To find the strain along [010] under uniaxial stress giving WMoO6 (Pm) a band gap of 1.29 eV (tolerance 0.02 eV), a series of optB88-vdW calculations was run in VASP. The crystal structures had been relaxed with rVV10 before these calculations. Permitted settings for the runs: -2.4, -1.2, 0, +1.2 and +2.4 %.

Run 1 at 0 % gives 1.43 eV. The value is too high, and the direction of change is not yet known, so a second run is made at −1.2 %, giving 1.56 eV. A linear estimate from the last two points puts the target near +1.3 %. The run at +1.2 %, the closest available setting, gives 1.30 eV. This is within the tolerance, and the search ends.

A complete list of the runs, in order of execution, follows.

```
strain (%)  band gap (eV)
0                    1.43
−1.2                 1.56
1.2                  1.30
```